We search for the biaxial strain in the (10-10) plane that brings the mean nearest-neighbour distance of InAlN2 (P3m1) to 1.951 Å ± 0.002 Å. All runs use PET-MAD-S 1.6 in UPET. The available settings are -2, -1, 0, +1 and +2 %. No other settings can be run.

The search begins at -1 %, which gives 1.942 Å.

The last result is too low, and stretching a crystal usually moves its atoms apart. The next setting is 0 %. It yields 1.952 Å.

That is close enough to 1.951 Å. No further runs are needed.

The exact target of 1.951 Å lies at about -0.10 %, by interpolation between runs.